Goal: an ionisation energy of 6.036 eV (tolerance 0.030 eV) for PtSe2 (single layer), by adjusting the share of Se replaced by S. Method: r2SCAN in VASP. Structural relaxation was done separately, with PBE, before these runs. My runs are restricted to a fixed set of settings, namely 0, 33.3, 66.7 and 100 %.

At 100 %, the first result was 6.641 eV.

I started at the end of the available range and got a value that was too high. That leaves only the settings on one side, and I continued with 66.7 %, which gave 6.367 eV.

The linear estimate from the two latest runs is 26 %. Taking the nearest setting, 33.3 %, I obtained 6.183 eV.

A straight line through the last two runs reaches the target at about 7 %. The nearest available setting is 0 %, which gave 6.034 eV.

The result lies within the tolerance of the target, so no further runs are needed.